CuAu (P4/mmm) with the biaxial strain in the plane normal to [001] varied to match a required pressure

We wanted to find the biaxial strain in the plane normal to [001] at which the pressure of CuAu (P4/mmm) came to 1.4 GPa, within 0.3 GPa, and answered this with PBE calculations in the unnamed code. Runs could be carried out only at -4.93, -3.08, -1.4, -0.44 and +1.86 %, so the search was restricted to these settings.

The first run, at −4.93 %, gave 4.7 GPa. At this stage the value was too high. It is known that stretching a crystal lowers the pressure in it. The search therefore continued with −1.4 %, and the result was 0.8 GPa. The results at −4.93 % and −1.4 % enclosed the target, so −3.08 % was chosen next. This gave 2.1 GPa. No setting met the target. The results for −3.08 % and −1.4 %, two neighbouring settings, bracketed 1.4 GPa, but both lay outside the tolerance. The nearest was −1.4 % at 0.8 GPa, and linear interpolation between them put the target at roughly −2.18 %.